A density of 4.019 g/cm³, to within 0.100 g/cm³, is sought among 10 crystals of space group Pnma. One candidate at a time is calculated with SevenNet-l3i5 in SevenNet. The following table gives the mean atomic mass, already known, for every candidate.

\begin{tabular}{lr}
\hline
candidate & mean atomic mass (u) \\
\hline
LaBO3 & 39.5 \\
MgCO3 & 16.9 \\
Ca3Au & 79.3 \\
SrCO3 & 29.5 \\
Mg2SiO4 & 20.1 \\
BaCO3 & 39.5 \\
TlAgSe & 130.4 \\
Ti2O3 & 28.7 \\
MnO2 & 29.0 \\
CaCO3 & 20.0 \\
\hline
\end{tabular}

For crystals of space group Pnma, a higher density has mostly been found together with a higher mean atomic mass in earlier results, and candidates are chosen on this basis.

1. The first candidate is SrCO3, and its density comes out as 3.283 g/cm³.
2. The value falls short of the target. Next, BaCO3 is chosen for its higher mean atomic mass (39.5 u), and 3.737 g/cm³ is obtained.
3. As the value lies below the target, Ca3Au is selected, having a higher mean atomic mass of 79.3 u. It gives 4.007 g/cm³.

This is the crystal that was sought, and the search ends after three runs.